Target: a minimum direct gap of 3.80 eV (tolerance 0.01 eV) for TaNbAl2O8 (Cm), to be reached by adjusting the biaxial strain in the (001) plane. Method PBEsol, code unnamed. No settings other than 0, +1.2, +2.4 and +3.6 % can be run.

The search begins at 0 %, which gives 3.92 eV.

The value from the first run, taken at a range limit, exceeds the target. The search continues on the one open side with +2.4 %, which gives 3.81 eV. This is within the tolerance, and the search ends after two runs.